**Screening crystals of three elements by effective electron mass**

Which of 8 crystals of three elements had an effective electron mass of 0.508 mₑ, within 0.020 mₑ? We calculated one candidate after another with LDA in FLEUR. All structures had first been relaxed with r2SCAN+rVV10. Each candidate's band gap, taken from earlier calculations, is given in the table.

<table>
<tr><th>candidate</th><th>structure</th><th>band gap (eV)</th></tr>
<tr><td>Ge2Bi2Se5</td><td>P-3m1</td><td>0.335</td></tr>
<tr><td>Ge2OF2</td><td>C2/m</td><td>3.032</td></tr>
<tr><td>As2Te2Se</td><td>R-3m</td><td>0.333</td></tr>
<tr><td>CdSnO2</td><td>P4/nmm</td><td>0.904</td></tr>
<tr><td>CdPbO2</td><td>P4/nmm</td><td>1.201</td></tr>
<tr><td>Sc4GeTe7</td><td>P-3m1</td><td>0.428</td></tr>
<tr><td>Ge2Sb2S5</td><td>P-3m1</td><td>0.347</td></tr>
<tr><td>MgSnS2</td><td>P4/nmm</td><td>0.518</td></tr>
</table>

Earlier results for crystals of three elements showed that those with a larger band gap mostly had a larger effective electron mass, and this guided the choice.

For the first candidate, Ge2Sb2S5, the effective electron mass came out as 0.218 mₑ. This was too low, so the next candidate had a larger band gap: CdSnO2, at 0.904 eV. It gave 0.514 mₑ. This was the crystal being looked for, and the search ended there.